## Solution: a crystal among crystals that contain nitrogen with a set band gap

The task is to find, among 13 crystals that contain nitrogen, one whose band gap is 0.698 eV to within 0.100 eV. Each candidate is calculated separately with MS2 in GPAW. The geometry of each crystal was taken from a previous relaxation with PBE. Each candidate's mean atomic mass is already available, as the table shows.

```
candidate  structure  mean atomic mass (u)
CdSiN2           R3m                 42.13
GaAlN2        P4/mmm                 31.18
Sc2AlN3        P-3m1                 26.49
YSc2InN4        P4mm                 43.71
BN          wurtzite                 12.41
Al4PN3            Pm                 22.62
AlB2P2N         P3m1                 20.76
Sc2GaInN4       Cmmm                 41.31
AlGa2BN4          Cm                 29.16
Sc2GaN3        P-3m1                 33.61
HfTi2CN2       P-3m1                 52.37
Hf2TiCN2       P-3m1                 74.15
Sc2InN3        P-3m1                 41.13
```

In crystals that contain nitrogen, as earlier results show, the band gap is mostly smaller where the mean atomic mass is higher. This points to which candidate to take. First, Sc2InN3 is calculated. The result is 1.371 eV. This is too high, so the next candidate should have a higher mean atomic mass: YSc2InN4, with 43.71 u. It gives 0.745 eV. This crystal meets the target of 0.698 eV within the tolerance, so it is the one we wanted.